## Selecting one of the crystals of space group Pm that contain silicon by its volume per atom

This memo covers a search through 11 crystals of space group Pm that contain silicon for a volume per atom of 14.952 Å³, with a tolerance of 0.100 Å³. I run CHGNet 0.3.0 calculations in the chgnet package on one candidate at a time.

The table below gives the known mean atomic mass of each candidate.

```
candidate	mean atomic mass (u)
Si2Ge3SnN8	36.06
MgCdCu4Si2Se8	67.43
Zr2CoNiSi4	51.55
SiGe5N8	35.95
Si3Ge3N8	29.59
ZrTiCo2Si4	46.16
Ni3RuSi4	48.69
Si3GeSnC3	38.95
Ni3PtSi4	60.44
NiPdIr2Si4	82.74
ZrSiGe2O8	32.71
```

I picked the candidate using earlier results for crystals of space group Pm that contain silicon, where the volume per atom is mostly larger when the mean atomic mass is higher.

First run: SiGe5N8, giving 12.394 Å³. Since the result is below the target, I picked a crystal with a higher mean atomic mass: Ni3RuSi4, at 48.69 u. It gives 12.600 Å³. That is too low, so the next candidate should have a higher mean atomic mass. I chose MgCdCu4Si2Se8, whose mean atomic mass is 67.43 u. It gives 22.877 Å³. A linear estimate from the last two results points to a mean atomic mass near 52.98 u. The closest remaining crystal is Zr2CoNiSi4, at 51.55 u, which gives 14.941 Å³. That matches the target of 14.952 Å³, and the search ends after four runs.